At which pressure does the lattice parameter a of MoSeS (Cm) come to 25.36 Å, within 0.03 Å? This was determined from PBE+D3(BJ) calculations in the unnamed plane-wave code. Only the settings 0, 0.5, 1, 1.5 and 2 GPa are accessible in the present set of runs.

A first calculation at 0 GPa results in 25.51 Å.
At this stage the result was too high. It is known that pressure usually shortens the lattice parameters, so 0.5 GPa was chosen next, giving 25.35 Å.
The result agrees with the target of 25.36 Å within the tolerance, so the search stopped here.